Goal: find, among 9 crystals that contain sulfur, a crystal whose minimum direct gap is 2.220 eV within 0.090 eV. Calculations use PBE0@PBE in GPAW, one candidate at a time. The geometries used here come from an earlier relaxation with r2SCAN. Already available for every candidate is the mean atomic mass, listed here.

<table>
<tr><th>candidate</th><th>mean atomic mass (u)</th></tr>
<tr><td>Si2GeSnS8 (P3)</td><td>42.00</td></tr>
<tr><td>Li2GeS3 (Cmc2_1)</td><td>30.45</td></tr>
<tr><td>Al2CdS4 (I-4)</td><td>42.09</td></tr>
<tr><td>GeSnSeS (R3m)</td><td>75.59</td></tr>
<tr><td>Cd3Se2S (P3m1)</td><td>87.87</td></tr>
<tr><td>CdPbS2 (P3m1)</td><td>95.93</td></tr>
<tr><td>Zn3CdTe2S2 (Cmm2)</td><td>78.48</td></tr>
<tr><td>Zn3HgS4 (P3m1)</td><td>65.62</td></tr>
<tr><td>HfSiS4 (I4_1/amd)</td><td>55.80</td></tr>
</table>

Previous data on crystals that contain sulfur link a higher mean atomic mass to a smaller minimum direct gap in most cases, and that steers which candidate comes next.

First candidate: Si2GeSnS8, with a minimum direct gap of 2.804 eV.

Too high. Next is HfSiS4, which has a higher mean atomic mass (55.80 u), giving 3.619 eV.

Moving on, since the result for HfSiS4 went away from the target and does not fit the tendency. The mean atomic mass does not settle everything. With the value too high, Zn3CdTe2S2 comes next for its higher mean atomic mass of 78.48 u, and it gives 2.212 eV.

Found it. This crystal meets the tolerance after three runs.